### The electron affinity of films with (11-20) faces that contain germanium: a search for a given value

To identify which of 13 films with (11-20) faces that contain germanium reaches an electron affinity of 3.535 eV within 0.060 eV, the electron affinity is calculated candidate by candidate with LDA as implemented in GPAW 26.7.0. The calculations were carried out on structures that had already been relaxed with PBEsol.

Earlier calculations provide the band gap for each candidate, as summarized below.

\begin{tabular}{lrrr}
\hline
candidate & crystal structure & film & band gap (eV) \\
\hline
GeS(11-20) & R3m & 11.3 Å & 0.8 \\
GeTe(11-20) & R3m & 4.2 Å & 0.5 \\
GeSn(11-20) & P3m1 & 8.6 Å, H-capped & 0.5 \\
MgGeN2(11-20) & P3m1 & 9.6 Å & 0.8 \\
SiGePbC(11-20) & R3m & 3.8 Å & 0.8 \\
CdGeAsP(11-20) & R3m & 8.2 Å & 0.4 \\
Ge3Sn(11-20) & P3m1 & 8.3 Å, H-capped & 1.1 \\
Si3Ge(11-20) & R3m & 5.8 Å, H-capped & 1.4 \\
BeGeAsP(11-20) & R3m & 7.5 Å & 0.3 \\
Cd3Hg2Ge5N10(11-20) & – & 8 Å, Hg at the surface & 0.3 \\
Cd3Ge5Pb2N10(11-20) & – & 8 Å, Pb at the surface & 0.5 \\
CdGeP2(11-20) & R3m & 4.0 Å & 1.2 \\
GeSnTe2(11-20) & C2/m & 4.3 Å & 0.6 \\
\hline
\end{tabular}

Earlier results indicate that, within films with (11-20) faces that contain germanium, the electron affinity mostly falls as the band gap rises: those with a larger band gap have a smaller electron affinity. The search was directed on this basis. A value of 4.502 eV is found for the first candidate, CdGeP2(11-20). To lower the result, a crystal with a larger band gap is selected: Si3Ge(11-20) (1.4 eV). Its calculation yields 3.506 eV. This crystal is therefore the one that was sought, and the search was concluded after two runs.